### Searching crystals of space group P2_1/c for a target minimum direct gap

Which of 9 crystals of space group P2_1/c has a minimum direct gap of 3.426 eV, within 0.200 eV? Candidates are calculated one at a time with HSE06@PBE in GPAW 26.7.0. For the structures, a prior LDA relaxation was used.

Below, each candidate with its mean atomic mass, which is known beforehand.

| candidate | mean atomic mass (u) |
|---|---|
| SiS2O6 | 20.91 |
| SiSe2O6 | 31.34 |
| HfO2 | 70.16 |
| PbSnS2 | 97.51 |
| PdPtSe2S2 | 87.26 |
| WAs2O7 | 44.57 |
| SnAs2O7 | 38.05 |
| Sr2ZnWO6 | 52.05 |
| TaNO | 70.32 |

Guiding the choice: in earlier results for crystals of space group P2_1/c, those with a higher mean atomic mass mostly had a smaller minimum direct gap.

SiSe2O6 is calculated first and gives 6.048 eV. With the value too high, HfO2 comes next for its higher mean atomic mass of 70.16 u, and it gives 6.015 eV. The result lies above the target, so the search moves to a higher mean atomic mass. PdPtSe2S2, at 87.26 u, gives 1.511 eV. Since this falls short, a candidate with a lower mean atomic mass is chosen: TaNO (70.32 u), which returns 3.532 eV. Found it. This crystal meets the tolerance after four runs.